Dependence of the ionisation energy of MgO (wurtzite) on thickness of a film with (10-10) faces

Calculations with PBEsol, performed in SIESTA, are used to determine the thickness of a film with (10-10) faces at which MgO (wurtzite) attains an ionisation energy of 5.200 eV, within 0.003 eV. Calculations can be carried out only at the following settings: 5.7, 8.6, 11.4 and 14.3 Å.

The first run, at 8.6 Å, gives 5.235 eV. This value is too high, and a single run does not show which way to go. A second run is therefore made at 5.7 Å, giving 5.384 eV. The previous step took the value away from the target. On the other side, at 11.4 Å, the result is 5.206 eV. The change was in the right direction but insufficient. Continuing to 14.3 Å gives 5.199 eV. As this is within the tolerance of the target value, no further runs were made. The search required four runs.